Worked exercise: using PBEsol in VASP, determine the strain along [100] under uniaxial stress for which the density of CoPd3Pt4Si8 (Pm) equals 9.99 g/cm³ to within 0.01 g/cm³. Only the settings 0, +1.2, +2.4 and +3.6 % can be computed. Intermediate values are not available.

The first run, at 0 %, gives 10.03 g/cm³. Our value is too high at this stage. Since stretching a crystal usually lowers its density, the next setting to try is +2.4 %, and it gives 9.96 g/cm³. The straight line through the last pair of points crosses the target at about +1.4 %, so the next run is at +1.2 %, the nearest setting. It yields 9.99 g/cm³. This is within the tolerance, so the search stops here.